Tuning the volume per atom of Na2PtO2 (Immm) through the strain along [001] under uniaxial stress

The question is at which strain along [001] under uniaxial stress the volume per atom of Na2PtO2 (Immm) reaches 13.69 Å³, to within 0.01 Å³. Calculations with UPET 0.3.1 at the PET-OMAD-S level are used to answer it. Calculations are, however, available only at 0, +0.5, +1 and +1.5 %, so the answer must be drawn from these settings alone.

Starting at 0 %, one obtains 13.63 Å³.

It is known that stretching a crystal usually gives it more volume. As the result obtained so far is too low, the search moves accordingly to +1 %, where the value is 13.70 Å³. The target of 13.69 Å³ is thereby met to within the tolerance, and the search stops here.